At which pressure does NiCuPdSn (F-43m) reach a volume per atom of 13.51 Å³, to within 0.03 Å³? This is settled by PET-OMAD-S calculations run in UPET 0.3.1. We can run at 0, 2.5, 5 and 7.5 GPa, with nothing in between.

Run 1, at 2.5 GPa, comes out at 13.89 Å³.

With the value too high and the fact that pressure lowers the volume per atom, 5 GPa is the next setting to run. It yields 13.69 Å³.

A straight line through the last two runs reaches the target near 7.2 GPa. The nearest available setting is 7.5 GPa, which gives 13.51 Å³.

That is within tolerance, so the search stops here.